**Reaching a target density for Zr3HfS8 (P-4m2) by adjusting the pressure**

Our task concerns Zr3HfS8 (P-4m2). We look for the pressure at which its density is 5.05 g/cm³, within 0.01 g/cm³. The calculations use PBEsol and run in Quantum ESPRESSO 7.5. Only the following settings can be chosen for a run: 0, 1.5, 3 and 6 GPa.

First we try 0 GPa. We obtain 4.92 g/cm³. The current value is too low. Here the physics helps, since pressure raises the density. The next setting is therefore 1.5 GPa. It gives 4.99 g/cm³. Draw a straight line through the last two runs. It reaches the target at about 2.8 GPa. The nearest available setting is 3 GPa, which gives 5.05 g/cm³. The result is close enough to the target of 5.05 g/cm³. We can stop the search now.